We look for the strain along [010] under uniaxial stress at which Mg3Zn5Se4S4 (Pm) has a band gap of 1.790 eV, within 0.004 eV. The runs use PBEsol in GPAW 26.7.0. Calculations exist for -1.5, -0.75, 0, +0.75 and +1.5 % and for no other settings.

Starting at −0.75 % yields 1.768 eV. That is too low. We need a second point to see the trend and choose −1.5 %. The result is 1.741 eV. From the last two runs, a straight line hits the target at roughly −0.14 %. At 0 %, the closest setting, the result is 1.792 eV. That matches 1.790 eV within the tolerance, and the search is done.